**Setting the lattice parameter b of Si2Ge (Cm) by variation of pressure**

Task: find the pressure at which Si2Ge (Cm) has a lattice parameter b of 3.905 Å (tolerance 0.006 Å). Calculations are run with PBE in GPAW. The available settings are limited to 0, 2, 4 and 6 GPa.

The search begins at 0 GPa, which gives 3.922 Å. Result so far: too high. It is known that pressure usually shortens the lattice parameters. Accordingly, 2 GPa was run next and gave 3.891 Å. Neither 0 GPa nor 2 GPa gives a result within the tolerance, although the target of 3.905 Å lies between their results and no setting exists between the two. Closest result: 3.891 Å, for 2 GPa. The target would be reached at about 1.1 GPa on a straight line between the two results.